Finding a crystal with a set density among crystals that contain tellurium

Which of 10 crystals that contain tellurium has a density of 5.51 g/cm³, within 0.20 g/cm³? The search answers this by calculating one candidate at a time with AM05 in Quantum ESPRESSO 7.5.

Each candidate appears below with its known mean atomic mass.

```
candidate         mean atomic mass (u)
Na3TeF (Pm-3m)                    43.1
LaTe (rock salt)                 133.3
MgHgTeSe (R3m)                   107.9
Cs3TeF (Pm-3m)                   109.1
Zn2TeSe (P-4m2)                   84.3
SnPbTe2 (R-3m)                   145.3
ZnCdTeSe (Pmm2)                   96.1
PbTe (rock salt)                 167.4
Hg2TeSe (P4/mmm)                 151.9
Mg4TeSe3 (Pm-3m)                  57.7
```

Among crystals that contain tellurium, a higher mean atomic mass mostly goes with a higher density. The search uses this to pick candidates.

Mg4TeSe3 is calculated first. It gives 4.39 g/cm³.

The value is below the target. The next candidate should have a higher mean atomic mass. Zn2TeSe has 84.3 u, and it gives 5.55 g/cm³.

The target of 5.51 g/cm³ is reached within the tolerance. This crystal is the answer, found after two runs.